Calculations with vdW-DF-C09 in SIESTA 5.4.2 are run on 8 crystals that contain selenium in turn. The aim is a density of states near the Fermi level of 0.42 states/eV per atom. The tolerance is 0.01 states/eV per atom. The calculations start from structures that had already been relaxed with PBE. Each candidate's mean atomic mass is available before the search starts. The values are as follows.

| candidate | structure | mean atomic mass (u) |
|---|---|---|
| NaGaTeSe | P4/mmm | 74.82 |
| NbSnPb2Se6 | P4/mmm | 109.98 |
| GaInSe2 | P4/mmm | 85.62 |
| GaAgTeSe | P4/mmm | 96.04 |
| GaHgTeSe | P4/mmm | 119.22 |
| LaTiSeO2 | P4/mmm | 59.55 |
| GaCuTeSe | P4/mmm | 84.96 |
| Cr2FeSe2S2 | C2/m | 54.56 |

Earlier results for crystals that contain selenium show that those with a higher mean atomic mass mostly have a lower density of states near the Fermi level. This guides the choice of candidates.

1. The first candidate is Cr2FeSe2S2. Its density of states near the Fermi level comes out as 0.56 states/eV per atom.
2. The value exceeds the target. A crystal with a higher mean atomic mass is chosen next: GaCuTeSe, at 84.96 u. It gives 0.44 states/eV per atom.
3. A linear estimate from the last two results points to a mean atomic mass of about 90.03 u. The closest remaining candidate is GaInSe2, with 85.62 u. Its result is 0.42 states/eV per atom.

This crystal is the one that was looked for. The search ends here.